Which of 13 crystals that contain gallium has an elastic constant C33 of 189 GPa, within 6 GPa? Runs with MACE-MPA-0 in MACE test one candidate at a time.

The formation energy of every candidate is known from earlier calculations:

| candidate | structure | formation energy (eV/atom) |
|---|---|---|
| LuScGa2O6 | P-3m1 | -2.888 |
| AlGa3PN3 | P3m1 | -0.546 |
| GaInO3 | R-3 | -1.835 |
| Al5GaP3N3 | P3m1 | -0.757 |
| Ga2In2Sb3As | R3m | -0.159 |
| ScGaO3 | R3c | -2.804 |
| GaAlP2 | P3m1 | -0.526 |
| GaBP2 | R3m | -0.116 |
| Ga2InBiO6 | P-3m1 | -1.733 |
| Sc2GaInO6 | P-3m1 | -2.634 |
| GaCuO2 | R3m | -1.187 |
| GaIn3As2N2 | P3m1 | 0.012 |
| GaIn3As4 | P3m1 | -0.260 |

Earlier data on crystals that contain gallium: formation energy and elastic constant C33 mostly move in opposite directions. So a higher formation energy points to a lower elastic constant C33. This guides the selection.

The first candidate, Al5GaP3N3, gives 236 GPa. Too high. So the next candidate has a higher formation energy. This is GaIn3As2N2, at 0.012 eV/atom. Result: 135 GPa. A straight line through the last two results puts the target at a formation energy of about -0.399 eV/atom. Closest among those left is GaAlP2 (-0.526 eV/atom), which gives 186 GPa. This crystal meets the target. The search is complete.